The goal is a density of 5.667 g/cm³ for NbSeS (R3m), within 0.020 g/cm³. We change the biaxial strain in the (0001) plane and calculate the density with PBE+D3(BJ), using VASP 6.6.1. Only the settings -1.6, -0.8, 0, +0.8 and +1.6 % can be used for the runs.

At −0.8 %, the first run gives 5.819 g/cm³. The value so far is too high. Since stretching a crystal usually lowers its density, we move to 0 %. It gives 5.736 g/cm³.

We draw a straight line through the last two results. It meets the target at about +0.67 %. We run at +0.8 %, the closest setting we have, and get 5.659 g/cm³. This is close enough to 5.667 g/cm³. We stop after three runs.